Calculations with PBE in VASP are used to find the pressure that brings the maximum zone-centre phonon frequency without LO shift of InAsO4 (Cmmm) to 804.2 cm⁻¹, within 3.0 cm⁻¹. Calculations can be done at 0, 2.5, 5 and 10 GPa and at no other setting.

At 0 GPa, the first run gives 738.0 cm⁻¹.

A value that is too low at the outermost setting leaves a single direction open. The search therefore continues with 2.5 GPa and obtains 755.2 cm⁻¹.

A straight line through the last two runs reaches the target at about 9.6 GPa. The nearest setting available is 10 GPa, which gives 803.9 cm⁻¹.

With this value the target of 804.2 cm⁻¹ is met, and no further run is needed.

Every run described above is included in the table below, which keeps the order in which the runs were made.

```
pressure (GPa)  max. phonon at Γ, no LO shift (cm⁻¹)
0                                              738.0
2.5                                            755.2
10                                             803.9
```